A search by volume per atom among crystals of space group Fmmm

The task: among 11 crystals of space group Fmmm, find a crystal with a volume per atom of 15.724 Å³, within 0.300 Å³. The unnamed code with PBEsol calculates one candidate after another.

The known mean atomic mass of all candidates appears in the following table.

| candidate | mean atomic mass (u) |
|---|---|
| Ni3CuO4 | 38 |
| NaAuPb | 142 |
| MnCoB | 42 |
| Sr3Ca3Nb2O8 | 44 |
| Nb2F | 68 |
| Fe2Co3Pt3 | 109 |
| AlW2 | 132 |
| Nd2CoO4 | 59 |
| Ta2Al9W | 66 |
| MgAl3B8 | 16 |
| VZn3 | 62 |

Earlier results for crystals of space group Fmmm show that those with a higher mean atomic mass mostly have a larger volume per atom, and this guides the choice of the next candidate.

The search starts with Ta2Al9W, whose volume per atom comes out as 15.327 Å³. A higher mean atomic mass should raise the value, so we try Nb2F (68 u) and find 15.534 Å³. The crystal thus fulfils the condition, and the search ends after two runs.